Here the task is to find which thickness of a film with (110) faces gives InSb (zinc blende) an ionisation energy of 4.735 eV, within 0.007 eV, and r2SCAN calculations in the unnamed code do the work. Keep in mind, though, that runs are possible at 4.6, 9.1, 13.7 and 18.2 Å and nowhere in between.

First we try 18.2 Å. That gives 4.720 eV.

An extreme setting was tried first, and its value is too low. The search therefore moves to the remaining side, starting with 13.7 Å, which yields 4.738 eV.

That is within the tolerance of the target, so the search stops here.